Tuning the maximum zone-centre phonon frequency without LO shift of SiC (zinc blende) by biaxial strain in the (111) plane

We ask at which biaxial strain in the (111) plane the maximum zone-centre phonon frequency without LO shift of SiC (zinc blende) reaches 783.7 cm⁻¹, within 2.0 cm⁻¹, and answer with PBEsol calculations in Quantum ESPRESSO 7.5. Runs are available at -1, 0, +1 and +2 % and at no other setting.

A first calculation at 0 % gives 789.0 cm⁻¹.

This is too high, and one run does not show which way to go, so we try -1 % next. It gives 809.6 cm⁻¹.

Since the result moves away from the target, we turn to the other side and run at +2 %, which gives 778.0 cm⁻¹.

The linear estimate from the last two runs points to about +1.5 %, so we run at +1 %, the closest available setting. It yields 783.1 cm⁻¹.

With this the search reaches 783.7 cm⁻¹ within the tolerance and stops.

The table below lists every run described above, in the order we carry them out.

| strain (%) | max. phonon at Γ, no LO shift (cm⁻¹) |
|---|---|
| 0 | 789.0 |
| -1 | 809.6 |
| 2 | 778.0 |
| 1 | 783.1 |